Adjusting the share of Ni replaced by Ir to reach a set volume per atom in NiSi2 (fluorite)

Using PBEsol in Quantum ESPRESSO 7.5, we determined the share of Ni replaced by Ir required for the volume per atom of NiSi2 (fluorite) to equal 14.66 Å³ within 0.10 Å³. Runs are available at 0, 25, 50, 75 and 100 % and at no other settings.

We began at 0 %, which yielded 13.08 Å³. An extreme setting was used for the first run, and its value fell short of the target. The remaining candidates therefore all lay to one side of it. Moving to 50 % gave 14.12 Å³. A linear estimate based on the last two runs places the target near 76 %. We therefore calculated at 75 %, the closest available setting, and obtained 14.65 Å³. The result is within the tolerance, and no further runs were needed. In total the search took three runs.